**Finding the thickness of a film with (11-20) faces at which CdHClO (P6_3mc) reaches a chosen ionisation energy**

The aim is an ionisation energy of 7.548 eV for CdHClO (P6_3mc), within 0.030 eV, by changing the thickness of a film with (11-20) faces. Each setting was calculated with PBEsol, using the unnamed plane-wave code. One thing to be aware of is that the setting cannot be varied freely. Runs are possible at 3.7, 5.5, 7.3 and 9.1 Å and at no other values.

The first run, at 9.1 Å, gives 7.033 eV. Starting at an extreme setting has a useful consequence here: the value was too low, so every remaining candidate lies on the same side. The next run used 7.3 Å and returned 7.186 eV. This is closer, but still short of the target. So I went on to 5.5 Å, which gives 7.418 eV. The value moved toward the target, though not far enough. Going further, to 3.7 Å, gives 7.562 eV. That is close enough to 7.548 eV, so no further runs were needed.

For reference, here is every run in the order it was done.

```
thickness (Å)	ionisation energy (eV)
9.1	7.033
7.3	7.186
5.5	7.418
3.7	7.562
```